For Sb8Te5Se6S (single layer), we search for the biaxial strain in its plane that yields a film height of 10.84 Å, allowing a deviation of 0.02 Å. Each trial is a calculation with LDA in VASP. The settings available for the runs are limited to 0, +1, +2 and +3 %.

Starting at +1 %, we obtain 11.15 Å.
This is too high, and a single run does not tell us which way to move, so a second run is made at +2 %. It gives 10.98 Å.
A straight line through the last two runs reaches the target at about +2.8 %. The nearest available setting is +3 %, and there the result is 10.84 Å.
The result is close enough to the target value of 10.84 Å to fall within the tolerance, and the search is complete after three runs.

The table below lists all of the runs described above, in the order in which they were made.

```json
[
  {"strain (%)": 1, "height (Å)": 11.15},
  {"strain (%)": 2, "height (Å)": 10.98},
  {"strain (%)": 3, "height (Å)": 10.84}
]
```